The task is to find, among 14 silicon-doped crystals, one with a substitution energy of 1.41 eV ± 0.10 eV. Candidates are calculated one by one with PBEsol in VASP. Earlier calculations provide the change in volume per atom of every candidate. The table shows them.

<table>
<tr><th>candidate</th><th>crystal structure</th><th>defect</th><th>change in volume (%)</th></tr>
<tr><td>Ir2SbAsS2</td><td>P2_1</td><td>Si-doped, cell of 24 atoms</td><td>-2.011</td></tr>
<tr><td>SrZn2P2</td><td>P-3m1</td><td>Si-doped, cell of 30 atoms</td><td>0.521</td></tr>
<tr><td>SrMgCuSb2</td><td>P3m1</td><td>Si-doped, cell of 30 atoms</td><td>-1.407</td></tr>
<tr><td>BaCu2AsP</td><td>I4mm</td><td>Si-doped, cell of 25 atoms</td><td>-1.826</td></tr>
<tr><td>Ga2InAsP2</td><td>Imm2</td><td>Si-doped, cell of 30 atoms</td><td>-0.333</td></tr>
<tr><td>AlInSbP</td><td>P-4m2</td><td>Si-doped, cell of 32 atoms</td><td>0.574</td></tr>
<tr><td>AlP</td><td>wurtzite</td><td>Si-doped, cell of 36 atoms</td><td>0.693</td></tr>
<tr><td>Al2NiCu</td><td>P2/m</td><td>Si-doped, cell of 32 atoms</td><td>-0.694</td></tr>
<tr><td>TiNbAlC</td><td>P-6m2</td><td>Si-doped, cell of 32 atoms</td><td>-0.807</td></tr>
<tr><td>Ag3AsS3</td><td>R3c</td><td>Si-doped, cell of 28 atoms</td><td>-1.841</td></tr>
<tr><td>Li2Ga2InAs</td><td>P3m1</td><td>Si-doped, cell of 36 atoms</td><td>-0.413</td></tr>
<tr><td>Cu2ZnSnSe4</td><td>I-4</td><td>Si-doped, cell of 32 atoms</td><td>-2.177</td></tr>
<tr><td>AlN</td><td>rock salt</td><td>Si-doped, cell of 54 atoms</td><td>0.638</td></tr>
<tr><td>Al4SbAs2P</td><td>Pmm2</td><td>Si-doped, cell of 32 atoms</td><td>0.714</td></tr>
</table>

Earlier results for silicon-doped crystals show that a larger change in volume per atom mostly goes with a higher substitution energy. This guides the choice among the candidates.

The first candidate is Si-doped Ag3AsS3. Its substitution energy comes out at 0.03 eV. The result lies below the target. Next is Si-doped Al2NiCu, with a larger change in volume per atom of -0.694 %. It gives 0.05 eV. Since this falls short of the target, the search moves to a larger change in volume per atom. Si-doped SrZn2P2 has 0.521 % and gives 1.83 eV. This is above the target. A candidate with a smaller change in volume per atom is needed, and Si-doped Ga2InAsP2 (-0.333 %) is chosen. It gives 1.36 eV. This is the crystal that was sought. The search ends.